# Screening crystals of four elements for a target effective hole mass

The aim of this search is to find which of 11 crystals of four elements has an effective hole mass of 1.472 mₑ, within 0.060 mₑ. The effective hole mass is calculated for one candidate at a time with vdW-DF2 in SIESTA 5.4.2. Structural relaxation had been carried out in advance with PBEsol, and the resulting geometries were used as given. The table below records the minimum direct gap of the candidates, taken from earlier calculations.

```
candidate   structure  minimum direct gap (eV)
Al2Ga2InP5        R3m                      1.2
Mg3HgTe3S        Pmm2                      1.3
Sc4AlInN6          Cm                      1.2
Hf2SnPb3O9     P4/mmm                      2.7
SrSn2PbO6       I-42m                      1.9
SrCaZr2O6        Amm2                      4.0
Al2Ga2SnO8       C2/m                      2.8
HfSiGe2O8        C2/m                      2.2
SrZr2PbO6       I-42m                      3.5
MgZn4CdO6          Cm                      1.1
MgZnSi2N4          Pc                      4.4
```

Within crystals of four elements, earlier results suggest that the effective hole mass is mostly larger where the minimum direct gap is larger. The candidates are chosen with this in mind.

The first candidate is SrCaZr2O6, whose effective hole mass comes out as 1.701 mₑ.

Because the result is too high, a candidate with a smaller minimum direct gap followed, namely SrZr2PbO6 with 3.5 eV. The calculated value is 1.892 mₑ.

The result for SrZr2PbO6 did not follow the rule of thumb and moved away from the target. The minimum direct gap is therefore not the sole determinant, and the search continues. As the value is too high, the search moved to a smaller minimum direct gap, taking Al2Ga2SnO8 (2.8 eV). The outcome was 3.056 mₑ.

Against expectation, the value for Al2Ga2SnO8 lies further from the target, so the minimum direct gap cannot account for everything. The search is continued nonetheless. Because the result is too high, a candidate with a smaller minimum direct gap followed, namely MgZn4CdO6 with 1.1 eV. The calculated value is 0.631 mₑ.

From a linear estimate through the last two points, a minimum direct gap of about 1.7 eV is expected to meet the target. SrSn2PbO6, with 1.9 eV, lies closest, and it gave 1.504 mₑ.

This crystal meets the requirement, and the search is accordingly closed.